Which of 9 crystals that contain tin has a shear modulus of 40.6 GPa, within 3.0 GPa? The shear modulus is calculated for one candidate at a time, with PET-OMat-S+D3(BJ) in UPET. The following table gives the mean nearest-neighbour distance of the candidates, as obtained in earlier calculations.

\begin{tabular}{lr}
\hline
candidate & mean nearest-neighbour distance (Å) \\
\hline
ZnSnSe2 (R3m) & 2.56 \\
SiGeSnN4 (Pm) & 1.83 \\
GeSnO4 (Cmmm) & 1.94 \\
SnSe2 (CdI2 type) & 2.73 \\
Sn3N4 (P31c) & 2.04 \\
Ge2Sn2SeS7 (P3m1) & 2.52 \\
Si7SnC8 (R3m) & 1.89 \\
Cd5SnSeS5 (Cm) & 2.56 \\
SnPbCl6 (R3) & 2.52 \\
\hline
\end{tabular}

Earlier results for crystals that contain tin show that those with a larger mean nearest-neighbour distance mostly have a lower shear modulus. This guides the choice of the next candidate.

For Cd5SnSeS5, taken first, the result is 12.4 GPa. This is too low, so a crystal with a smaller mean nearest-neighbour distance is chosen next: Ge2Sn2SeS7, with a mean nearest-neighbour distance of 2.52 Å. It gives 19.4 GPa. Too low. We move to a smaller mean nearest-neighbour distance and take Sn3N4, whose mean nearest-neighbour distance is 2.04 Å. The result is 42.1 GPa. The result falls within the tolerance, and the search among the crystals stops here after three runs.